Finding the biaxial strain in the (0001) plane at which InSe (P-6m2) reaches a target mean nearest-neighbour distance

The task is to bring the mean nearest-neighbour distance of InSe (P-6m2) to 2.6696 Å, within 0.0030 Å, by changing the biaxial strain in the (0001) plane. Each run is a PBE+D4 calculation in VASP 6.6.1. The available settings are -3, -1.5, 0, +1.5 and +3 %. Runs at any other setting are not possible.

Our first calculation is at -1.5 %. It yields 2.6476 Å.

The last run gives a value that is too low. The next setting follows from the fact that stretching a crystal usually moves its atoms apart. It is 0 %, and it gives 2.6610 Å.

The linear estimate from the last two runs is about +1.0 %. The closest setting we can use is +1.5 %. There the result is 2.6747 Å.

So none of the available settings works. The results for the neighbours 0 % and +1.5 % enclose 2.6696 Å, yet both lie outside the tolerance. The nearer one is +1.5 %, with 2.6747 Å. A straight line through both results reaches 2.6696 Å near +0.9 %.